Screening crystals of space group P6_3/mmc by shear modulus

Question: which of 8 crystals of space group P6_3/mmc has a shear modulus of 523.9 GPa, within 9.0 GPa? We calculate the shear modulus one candidate at a time, using AM05 in SIESTA 5.4.2.

For each candidate, the volume per atom is known from earlier calculations. The table lists these values.

| candidate | volume per atom (Å³) |
|---|---|
| Ge | 23.50 |
| NbP | 18.91 |
| C | 5.72 |
| ScN | 13.24 |
| WN2 | 9.45 |
| ScSb | 30.83 |
| Sn | 35.65 |
| MoN2 | 9.34 |

Earlier results for crystals of space group P6_3/mmc show a trend. Those with a larger volume per atom mostly have a lower shear modulus. We use this to guide the choice.

1. Candidate 1 is WN2. It gives 238.5 GPa.
2. This is too low. So we pick a crystal with a smaller volume per atom: C, at 5.72 Å³. It gives 528.6 GPa.

This crystal matches the target within the tolerance. The search is done.